The task is to find, among 10 crystals of space group C2/m, a crystal whose mean nearest-neighbour distance is 2.60 Å, allowing a deviation of 0.03 Å. We calculate the candidates one after another with PBEsol in VASP.

To guide the search we use the mean atomic mass, which is known for each candidate and shown in the following table.

```json
[
  {"candidate": "BaSi2", "mean atomic mass (u)": 64.50},
  {"candidate": "FeRu", "mean atomic mass (u)": 78.46},
  {"candidate": "Rb2CuAuO2", "mean atomic mass (u)": 77.24},
  {"candidate": "Mn2PdIr", "mean atomic mass (u)": 102.13},
  {"candidate": "Zr2Ta2ReW", "mean atomic mass (u)": 152.40},
  {"candidate": "Na4Cr2NiPdF14", "mean atomic mass (u)": 28.50},
  {"candidate": "Fe2N2O7", "mean atomic mass (u)": 22.88},
  {"candidate": "Ta8Ag2O21", "mean atomic mass (u)": 64.49},
  {"candidate": "LiInO", "mean atomic mass (u)": 45.92},
  {"candidate": "Al3CoIr2", "mean atomic mass (u)": 87.39}
]
```

Within crystals of space group C2/m, earlier results show that the mean nearest-neighbour distance is mostly larger when the mean atomic mass is higher. This observation guides the choice that follows. To begin with, we calculate Ta8Ag2O21 and find a mean nearest-neighbour distance of 1.98 Å. We are below the target, so we look for a higher mean atomic mass. The choice falls on Mn2PdIr, with 102.13 u, which gives 2.60 Å. The result for Mn2PdIr, 2.60 Å, is close enough to the target of 2.60 Å. In total, two runs were needed.